Screening crystals that contain nitrogen for a given density

One candidate at a time, PET-MAD-S 1.6 calculations in UPET give the density of 11 crystals that contain nitrogen, until one reaches 8.643 g/cm³ within 0.400 g/cm³.

The table below gives the known mean atomic mass of every candidate.

\begin{tabular}{lrr}
\hline
candidate & structure & mean atomic mass (u) \\
\hline
Hf3CN2 & Immm & 95.9 \\
AlB3P2N2 & Cm & 18.7 \\
Ta2VCN2 & P3m1 & 75.5 \\
Zr4HfNb2N7 & C2/m & 59.1 \\
Ga2InN3 & R3 & 49.4 \\
ZrNbN2 & I4\_1/amd & 53.0 \\
Al3Ga2InPN5 & Cm & 36.4 \\
Nb3Mo2N5 & R-3m & 54.1 \\
ScInBN3 & P3m1 & 35.4 \\
AlGa2SbN2 & Cm & 52.7 \\
CaCN2 & R-3m & 20.0 \\
\hline
\end{tabular}

Among crystals that contain nitrogen, a higher mean atomic mass has mostly gone with a higher density in earlier results, and the search uses this. Starting with Ta2VCN2, we obtain a density of 12.168 g/cm³. To lower the result, we choose AlGa2SbN2, whose mean atomic mass of 52.7 u is lower. The calculation gives 5.723 g/cm³. A straight line through the last two results puts the target at a mean atomic mass of about 63.0 u. Of the remaining candidates, Zr4HfNb2N7 comes nearest, with 59.1 u, and it gives 8.368 g/cm³. With a value this close to the target of 8.643 g/cm³, this crystal is the answer, found after three runs.